Target maximum zone-centre phonon frequency without LO shift among crystals of three elements

This section searches 13 crystals of three elements for a maximum zone-centre phonon frequency without LO shift of 297 cm⁻¹ ± 30 cm⁻¹. Calculations use PET-OMAD-S in UPET, one candidate at a time. Each candidate is listed with its known mean atomic mass.

```
candidate,structure,mean atomic mass (u)
MoTe3O12,R-3,42
In6PN5,P3m1,66
CsMgBi,P4/nmm,122
Pt2SiSn,Pmn2_1,134
Hf2GeN4,Pm,69
LiGaS2,P-3m1,35
TiNbMo2,F-43m,83
AlNiCu,Imm2,50
TiNiSi,Pnma,45
Si6GeSn,R3m,45
BaInAs,P6_3/mmc,109
Ba2SbCl,R-3m,108
GaAlSb2,Cm,85
```

For crystals of three elements, earlier results indicate that the maximum zone-centre phonon frequency without LO shift is mostly lower where the mean atomic mass is higher. Candidates are selected accordingly.

1. For Ba2SbCl, the first candidate, the calculation gives 120 cm⁻¹.
2. Below target. A candidate with a lower mean atomic mass is taken: TiNbMo2, mean atomic mass = 83 u, giving 278 cm⁻¹.

Search complete: this crystal meets 297 cm⁻¹.